Which of the crystals of 5 elements meets the Young's modulus target

Goal: find which of 11 crystals of 5 elements has a Young's modulus of 228.05 GPa, within 7.00 GPa. The Young's modulus is calculated for one candidate at a time with SevenNet-l3i5 in SevenNet. Known formation energy of the candidates, taken from earlier calculations:

| candidate | formation energy (eV/atom) |
|---|---|
| HfTiTaNbO8 (Cmm2) | −2.882 |
| VNi2Pd3Si2Ge (Pm) | −0.511 |
| Ga5SbAsPN2 (Cm) | −0.074 |
| HfGa2Cu2SnO8 (Imm2) | −1.604 |
| LuNbSiGeO8 (I-4m2) | −2.598 |
| Ba2SrZr2Nb2O12 (R-3m) | −2.984 |
| Hf2Si4SnPbO16 (Imm2) | −2.347 |
| Al3GaIn2As3N3 (Cm) | −0.261 |
| Al4In4SbAs3P4 (Cm) | −0.342 |
| BaSr2HfTi2O9 (P-3m1) | −3.196 |
| Li2TaNbGe2O10 (P2_1/m) | −2.251 |

In crystals of 5 elements, formation energy is a useful guide, since earlier results mostly pair a higher formation energy with a lower Young's modulus.

1. HfTiTaNbO8 is calculated first and gives 199.74 GPa.
2. To raise the result, the next crystal has a lower formation energy: BaSr2HfTi2O9, at −3.196 eV/atom. Its calculation gives 237.20 GPa.
3. A straight line through the last two results puts the target at a formation energy of about −3.119 eV/atom. Of those left, Ba2SrZr2Nb2O12 comes nearest (−2.984 eV/atom) and gives 228.12 GPa.

This is the crystal sought, and the search ends.